### Finding the biaxial strain in the (001) plane at which Ir2RuWO8 (Pmmm) reaches a target volume per atom

To find the biaxial strain in the (001) plane at which the volume per atom of Ir2RuWO8 (Pmmm) is 10.773 Å³, within 0.040 Å³, I ran a series of calculations with SevenNet-l3i5 in SevenNet 0.13.0. I should add that I can only run the calculations at -4.5, -3, -1.5 and 0 % and at nothing in between.

My starting point was 0 %, and the result there was 11.282 Å³. The value so far was too high, and since stretching a crystal usually gives it more volume, the next setting had to lie on the side that corrects this. I chose −1.5 %, which gave 11.027 Å³.

A linear estimate from the last two runs gives roughly −3.0 %, and since −3 % is the nearest available setting, I ran that and obtained 10.791 Å³. Since this lies within the tolerance, the search was complete after three runs.